## Selecting among crystals that contain cadmium by mean nearest-neighbour distance

Among 12 crystals that contain cadmium, one with a mean nearest-neighbour distance of 2.2819 Å, within 0.0300 Å, is sought. Calculations use optB88-vdW in SIESTA, one candidate per run.

Candidates and their mean atomic mass, known beforehand:

\begin{tabular}{lr}
\hline
candidate & mean atomic mass (u) \\
\hline
Mg2CdO3 (Immm) & 35 \\
ZnCdH2F2 (Cmmm) & 36 \\
Cd5TeSe2S2 (I-4m2) & 91 \\
Cd3Se2S (I4/mmm) & 88 \\
CdCu2SnO4 (I4mm) & 53 \\
CdCN2 (R-3m) & 38 \\
ZnCdSnO4 (Imma) & 51 \\
CdF2 (Pnma) & 50 \\
ZnIn4CdO8 (F-43m) & 55 \\
CdSe (wurtzite) & 96 \\
Cd7HgTe2S6 (P3m1) & 90 \\
CdHg3Te3S (Pmm2) & 141 \\
\hline
\end{tabular}

For crystals that contain cadmium, earlier results link a higher mean atomic mass to a larger mean nearest-neighbour distance in most cases. This trend guides which candidate comes next.

CdCN2 is calculated first and gives 1.5428 Å. The result is below target. Next is CdSe, with a higher mean atomic mass of 96 u, giving 2.6795 Å. The last two results, joined by a straight line, point to a mean atomic mass of about 76 u. Next is Cd3Se2S (88 u): 2.7728 Å. The result for Cd3Se2S moved away from the target, against the rule of thumb. Mean atomic mass is not the only factor. CdF2 follows, chosen for its lower mean atomic mass of 50 u. Result: 2.2996 Å. That meets the target within the tolerance. This crystal is the one sought, and the search ends here.